This section follows a search for the biaxial strain in the (111) plane at which the maximum zone-centre phonon frequency without LO shift of CoSi2 (fluorite) equals 363 cm⁻¹ within 1 cm⁻¹, using PBEsol in SIESTA. The calculations can only be run at the following settings: -2.25, -1.5, -0.75 and 0 %.

At 0 %, the starting point, the result is 349 cm⁻¹. Since the first run, made at the end of the range, gave a value that was too low, every setting that could raise it lies on the same side. We take -0.75 % next and find 356 cm⁻¹. A straight line through the last two runs reaches the target at about -1.50 %. The nearest setting available is -1.5 %, which gives 363 cm⁻¹. The result therefore meets the target of 363 cm⁻¹ within the tolerance, and we end the search.